The task here is to find, among 14 crystals that contain tin, a crystal whose maximum zone-centre phonon frequency without LO shift is 491.8 cm⁻¹ within 30.0 cm⁻¹. Each candidate is calculated in turn with PET-OMAD-S in UPET 0.3.1.

The following table gives the mean nearest-neighbour distance for each candidate. All values come from earlier calculations.

| candidate | structure | mean nearest-neighbour distance (Å) |
|---|---|---|
| SnO2 | C222_1 | 1.936 |
| Si8GeSn | R3m | 2.377 |
| GeSn | C2/m | 2.731 |
| SnC | R-3m | 1.866 |
| Cu3Au3Sn5Bi | P3m1 | 2.677 |
| TaGe2Sn | P3m1 | 2.543 |
| Li2InSn | Heusler | 2.910 |
| SnO2 | R32 | 1.943 |
| Si7Sn5 | P3m1 | 2.482 |
| GeSnPb4 | P3m1 | 2.852 |
| SiSn3S8 | R-3m | 2.433 |
| KLaSn2Te6 | P4/mmm | 3.122 |
| MgSnN2 | R3m | 2.048 |
| Ge5Sn7 | P3m1 | 2.634 |

For crystals that contain tin, earlier results indicate that the maximum zone-centre phonon frequency without LO shift is mostly lower where the mean nearest-neighbour distance is larger. The choice of candidates follows this trend.

1. Our first calculation is for Cu3Au3Sn5Bi, and the result is 219.8 cm⁻¹.
2. To raise the value, the next candidate is Si8GeSn, with a smaller mean nearest-neighbour distance, namely 2.377 Å. Its result is 477.9 cm⁻¹.

This value lies within the tolerance of the target, so this crystal is the one we were looking for.